### Determination of the biaxial strain in the (0001) plane that yields a prescribed static permittivity in ZnBeO2 (P3m1)

The biaxial strain in the (0001) plane at which the static permittivity of ZnBeO2 (P3m1) reaches 10.83, within 0.10, is sought here by calculations with PBE in VASP 6.6.1. The settings considered here are restricted to -1.5, -0.75, 0, +0.75 and +1.5 %.

The first run, at −1.5 %, yields 9.58. The first calculation used the setting at one end of the range and gave a value below the target. The search was accordingly restricted to the remaining side, where 0 % yielded 10.30. The previous step fell short in the right direction. The next run is therefore made at +1.5 %, giving 11.49. From a straight line through the two most recent results, the target is expected at about +0.67 %. The run is made at +0.75 %, the nearest available setting, and gives 10.82. The target is thus reached within the tolerance, and the search was completed after four runs.

All runs described above are listed in the table below in the order in which they were performed.

```
strain (%)  static relative permittivity
−1.5                                9.58
0                                  10.30
1.5                                11.49
0.75                               10.82
```